# Which shear strain between [0001] and [11-20] gives the wanted minimum direct gap for AlAs (wurtzite)

The question was which shear strain between [0001] and [11-20] brings the minimum direct gap of AlAs (wurtzite) to 2.473 eV, give or take 0.005 eV. I answered it with G0W0@PBEsol runs in VASP. The structures were relaxed with PBEsol before these calculations. The calculations can only be done at 0, +1.5, +3 and +4.5 %, so those are the values to pick from.

I began with a run at 0 %. It came out at 2.524 eV. My first run was at an end of the range. The value came out too high. That leaves settings on one side only, so I moved to +1.5 %. It gives 2.510 eV. From the last two runs, a linear estimate gives roughly +5.5 %. So I ran +4.5 %, the nearest setting. That gave 2.429 eV. Drawing a straight line through the last two points gives about +2.9 %. The closest I could run was +3 %, which gave 2.472 eV. This lies within the tolerance of the target. The search took four runs.